Task: find which of 9 bismuth-doped crystals has a change in volume per atom of 7.205 %, within 0.300 %. The change in volume per atom is calculated for one candidate at a time with SevenNet-l3i5 in SevenNet 0.13.0.

Starting point: distance to the site's neighbours per candidate, from earlier calculations.

```json
[
  {"candidate": "ZnBeO2", "crystal structure": "P3m1", "defect": "Bi-doped, cell of 48 atoms", "mean distance to neighbours (Å)": 2.2576},
  {"candidate": "Ta2NbWC4", "crystal structure": "P3m1", "defect": "Bi-doped, cell of 32 atoms", "mean distance to neighbours (Å)": 2.4521},
  {"candidate": "Mg2Zn3CdS6", "crystal structure": "P3m1", "defect": "Bi-doped, cell of 36 atoms", "mean distance to neighbours (Å)": 2.7472},
  {"candidate": "SiO2", "crystal structure": "P4_2/mnm", "defect": "Bi-doped, cell of 24 atoms", "mean distance to neighbours (Å)": 2.1071},
  {"candidate": "La3FeO6", "crystal structure": "R3", "defect": "Bi-doped, cell of 40 atoms", "mean distance to neighbours (Å)": 2.4120},
  {"candidate": "TiGeO4", "crystal structure": "Pnc2", "defect": "Bi-doped, cell of 24 atoms", "mean distance to neighbours (Å)": 2.2507},
  {"candidate": "Sb", "crystal structure": "R-3m", "defect": "Bi-doped, cell of 32 atoms", "mean distance to neighbours (Å)": 3.2404},
  {"candidate": "HfNbCN", "crystal structure": "R3m", "defect": "Bi-doped, cell of 28 atoms", "mean distance to neighbours (Å)": 2.4656},
  {"candidate": "Al2GaIn3As6", "crystal structure": "P3m1", "defect": "Bi-doped, cell of 36 atoms", "mean distance to neighbours (Å)": 2.8103}
]
```

In earlier results for bismuth-doped crystals, distances to the site's neighbours and changes in volume per atom mostly moved in opposite directions: a larger distance to the site's neighbours, a smaller change in volume per atom. This trend guides the selection here. Bi-doped ZnBeO2 is calculated first and gives 1.913 %. Below target. The next candidate, Bi-doped SiO2, has a smaller distance to the site's neighbours of 2.1071 Å and returns 10.318 %. By a linear estimate the target corresponds to a distance to the site's neighbours of about 2.1628 Å. The nearest remaining candidate, Bi-doped TiGeO4 (2.2507 Å), gives 7.113 %. This is the crystal that was looked for, and the search ends.